Which of 10 crystals that contain copper has a basal-plane phonon-limited resistivity at 300 K of 7.8 μΩ cm, within 0.6 μΩ cm, is examined here with r2SCAN in the unnamed code, the basal-plane phonon-limited resistivity at 300 K being calculated for one candidate at a time. Values of the Fermi velocity are available from earlier calculations for all candidates and are collected in the table below.

| candidate | structure | mean Fermi velocity (×10⁵ m/s) |
|---|---|---|
| ZrCu | P4/nmm | 5.0 |
| CuPt | WC type | 7.9 |
| AlNiCu2 | P4/mmm | 5.8 |
| CuAg2 | I4/mmm | 10.9 |
| CuRu3 | P4/mmm | 4.1 |
| TaAl2Cu | P4/mmm | 6.8 |
| Cu2Ru | CdI2 type | 4.5 |
| CuPt3 | I4/mmm | 2.7 |
| InNiCu2 | P4/mmm | 6.3 |
| CuPt2 | CdI2 type | 4.9 |

Among crystals that contain copper, a higher Fermi velocity has been found in earlier results to go mostly with a lower basal-plane phonon-limited resistivity at 300 K, and the selection was guided accordingly.

1. The search is begun with ZrCu, giving 17.3 μΩ cm.
2. The value is too high, and CuPt, having a higher Fermi velocity of 7.9 ×10⁵ m/s, is therefore examined. It gives 3.5 μΩ cm.
3. A straight-line estimate through the latest two results gives a Fermi velocity of about 7.0 ×10⁵ m/s. Of the candidates not yet calculated, TaAl2Cu lies nearest, at 6.8 ×10⁵ m/s, and yields 8.0 μΩ cm.

This crystal meets the target within the tolerance and is thus the one being looked for.